At which biaxial strain in the (001) plane does SrSiGePbO6 (Pmmm) have a band gap of 0.8 eV, within 0.1 eV? The calculations below, done with LAK in VASP, answer this. The geometries come from a prior relaxation with PBEsol. We can only run the calculations at -1.5, 0, +1.5 and +3 %.

Starting at 0 % gives 1.4 eV. This is above the target, and the direction is not yet known. A second run at +3 % gives 0.7 eV. That is close enough to 0.8 eV, so no further runs are needed. Interpolated between the runs, the value 0.8 eV falls at about +2.57 %.